The target was a shear modulus of 36.3 GPa, within 0.7 GPa, and the candidates were 11 crystals of space group R3m that contain arsenic. I calculated them one at a time with PET-MAD-S 1.6+D3(BJ) in UPET 0.3.1.

For each candidate, the formation energy from earlier calculations is shown in the table.

```
candidate    formation energy (eV/atom)
Ga5SbAs2P2                        -0.38
Al4GaAsP4                         -0.65
Al3Ga2As5                         -0.54
Al2Ga5As5P2                       -0.51
Al5SbAs3P                         -0.51
ZnCdAsI                           -0.37
MoAsBr                            -0.36
Al3GaSbAs3                        -0.43
GaInAs2                           -0.38
AlGaSbAs                          -0.36
Al4SbAs3                          -0.47
```

Among crystals of space group R3m that contain arsenic, earlier results showed formation energy and shear modulus mostly moving in opposite directions: a higher formation energy usually meant a lower shear modulus. This guided the choice.

1. The first candidate was Al2Ga5As5P2, and its shear modulus came out as 42.7 GPa.
2. Since the value was too high, I went for Al3GaSbAs3, with a higher formation energy of -0.43 eV/atom. It came out at 35.7 GPa.

Al3GaSbAs3 met the target with 35.7 GPa, after two runs.